The aim is to determine the biaxial strain in the (110) plane at which the strain normal to the plane of Mg2NiAu (P4/mmm) reaches 0.93 % to within 0.20 %. The question is addressed through calculations with PBE in VASP. Runs were possible at -1, -0.5, +0.5 and +1 % only, and the discussion below is confined to these settings.

At +1 %, the initial calculation yields a value of -1.61 %.

At +0.5 %, the calculation gives -0.89 %. This setting was selected because the preceding value was too low and because a crystal that is stretched in a plane usually gets thinner across it.

Since the direction was correct but the step too small, the search proceeds further, to -1 %, where the value is 1.66 %.

Linear estimation from the two latest runs suggests a setting of about -0.57 %. The nearest available choice, -0.5 %, is calculated next and yields 0.80 %.

The result agrees with the target of 0.93 % to within the tolerance, so no further runs are required.

In summary, the complete sequence of runs is set out in the following table.

\begin{tabular}{lr}
\hline
strain (\%) & normal strain (\%) \\
\hline
1 & -1.61 \\
0.5 & -0.89 \\
-1 & 1.66 \\
-0.5 & 0.80 \\
\hline
\end{tabular}